The uniaxial strain along z at which the volume per atom of BAs (zinc blende) reaches 14.03 Å³, within 0.02 Å³, is sought. It is determined by calculations with r2SCAN in the unnamed code. Calculations are available only at the settings 0, +0.5, +1, +1.5, +2, +2.5 and +3 %.

The search is begun at 0 %, where 13.69 Å³ is found. A value that is too low has been obtained up to this point. Given that stretching a crystal usually gives it more volume, the next run is made at +0.5 %. The result is 13.75 Å³. A linear estimate from the last two results places the target near +2.83 %. The closest setting available is +3 %, which yields 14.10 Å³. From a straight line through the two latest points, the target is expected at about +2.50 %. A run at +2.5 %, the nearest possible setting, gives 14.03 Å³. The result agrees with the target, 14.03 Å³, to within the tolerance. The search is therefore stopped.

In the table below, each run is given in the order in which it was performed.

```
strain (%),volume per atom (Å³)
0,13.69
0.5,13.75
3,14.10
2.5,14.03
```